The question addressed here is the biaxial strain in the (10-10) plane needed for the bulk modulus of ZnSiN2 (P3m1) to reach 157.3 GPa within 2.0 GPa. It is answered by PBEsol calculations run in Quantum ESPRESSO 7.5. Calculations are available only at -1, 0, +1 and +2 %.

At -1 %, the starting point, the value is 198.9 GPa. A value that is too high at the extreme setting of the range leaves only one direction open. The search continued with 0 % and obtained 185.6 GPa.

From a linear estimate through the last two points, the target lies at about +2.1 %. The next run therefore uses +2 % and gives 157.2 GPa. The result is close enough to 157.3 GPa to lie within the tolerance, so the search stops here.

For reference, the runs described above are listed below in the sequence in which they were made.

<table>
<tr><th>strain (%)</th><th>bulk modulus (GPa)</th></tr>
<tr><td>-1</td><td>198.9</td></tr>
<tr><td>0</td><td>185.6</td></tr>
<tr><td>2</td><td>157.2</td></tr>
</table>